We seek the strain along [110] under uniaxial stress for which the calculated uniaxial stress of Co3Ni3PtW (P-4m2) equals 3.3 GPa within 0.7 GPa. All runs use PBEsol in VASP 6.6.1. The admissible settings are -2, -1, +1 and +2 %, and no values between them are computed.

A first calculation at -2 % gives -8.1 GPa. Result so far: too low. Physical basis for the next step: more stretching needs more tensile stress. Next setting: +1 %, giving 3.4 GPa.

The target is reached within the tolerance after two runs, and the search ends here. Linear interpolation between the runs places the exact value 3.3 GPa at roughly +0.97 %.